The biaxial strain in the (001) plane is sought at which the volume per atom of Ba2SrTi3O9 (Cm) comes to 12.866 Å³, within 0.020 Å³. The volume per atom is calculated with MACE-MPA-0+D3(BJ) in MACE. Restriction: the setting is limited to -1, -0.5, 0, +0.5 and +1 %.

First run, at -1 %: 12.546 Å³. It is known that stretching a crystal usually gives it more volume. With the value too low, the search moves to -0.5 %, which gives 12.649 Å³. The last two runs, joined by a straight line, put the target near +0.55 %. Run at +0.5 %, the closest available: 12.857 Å³. That meets the target of 12.866 Å³ within the tolerance, so no further run is needed.